We look for a crystal among 10 crystals of space group P-6m2 whose bulk modulus is 160 GPa, to within 10 GPa. Each candidate is calculated separately with PBEsol, using VASP. Earlier calculations already give the mean nearest-neighbour distance for every candidate. These values are collected in the following table.

| candidate | mean nearest-neighbour distance (Å) |
|---|---|
| Na6BiSb | 3.1206 |
| Ti6ZnSn | 2.8496 |
| Zr4AlSiN2 | 2.4078 |
| YGaIn2O6 | 2.0795 |
| Na6BiP | 2.9460 |
| Na6BiAs | 2.9994 |
| Al3Ni | 2.5409 |
| Ta2W3C5 | 2.1985 |
| Sr2NiCuSb2 | 2.8050 |
| NbVN2 | 2.1096 |

Previous results for crystals of space group P-6m2 suggest a rule we can use here: a larger mean nearest-neighbour distance mostly comes with a lower bulk modulus. We pick candidates accordingly.

Run 1: Na6BiSb, which gives 19 GPa. Too low. The next candidate should have a smaller mean nearest-neighbour distance, so we take Sr2NiCuSb2, whose mean nearest-neighbour distance is 2.8050 Å. Result: 58 GPa. We are below the target and go to a smaller mean nearest-neighbour distance: the calculation for Al3Ni, with a mean nearest-neighbour distance of 2.5409 Å, yields 105 GPa. From a linear estimate through the two most recent results, the target should lie at a mean nearest-neighbour distance of about 2.2318 Å. The next candidate is Ta2W3C5, with 2.1985 Å, and it gives 366 GPa. The last two results, on a straight line, point to a mean nearest-neighbour distance of roughly 2.4687 Å. Among those left, Zr4AlSiN2 is closest (2.4078 Å). Result: 162 GPa. This value matches the target of 160 GPa, so the crystal is the one sought, and we stop here.